We want the biaxial strain in the (001) plane at which Sr2MnO3 (C2/c) has a strain normal to the plane of 0.950 %, to within 0.200 %, and we find it with PBEsol calculations in VASP. Results can be obtained for -2, -1, +1 and +2 % and nothing in between.

We start at +1 % and get −0.798 %.

The value so far is too low. Since a crystal that is stretched in a plane usually gets thinner across it, the next setting to try is −1 %, which gives 0.898 %.

That does it. At −1 %, the result of 0.898 % meets the target of 0.950 %, after two runs.